## A hunt through crystals that contain aluminium for a given band gap

We look among 11 crystals that contain aluminium for a band gap of 1.87 eV, within 0.20 eV. The band gap is computed for a single candidate at a time, using PBE0@PBE in GPAW. Before these calculations, the structures had been relaxed with PBEsol. We already know the mean atomic mass of all candidates. Here it is.

```
candidate  structure  mean atomic mass (u)
Al6AsP5        P-4m2                 32.64
Al2O3            R-3                 20.39
AlIn3N4           Cm                 53.43
AlB3N4         P-4m2                 14.43
AlGaIn2S6         R3                 51.87
Y3AlO6            Cm                 38.97
Y2AlN3            R3                 41.14
Al2GaN3       I4/mmm                 27.62
AlB3N4            Pm                 14.43
Al2In3N5          Cm                 46.85
Al4Bi2O9        Pbam                 44.66
```

Among crystals that contain aluminium, a higher mean atomic mass mostly goes with a smaller band gap, according to earlier results. The search uses this to pick the next candidate.

1. The first candidate is Al4Bi2O9. Its band gap comes out at 4.72 eV.
2. The result is above the target. We turn to a crystal with a higher mean atomic mass: AlIn3N4, at 53.43 u. Its result is 1.97 eV.

This crystal is the one that was sought, and the search stops.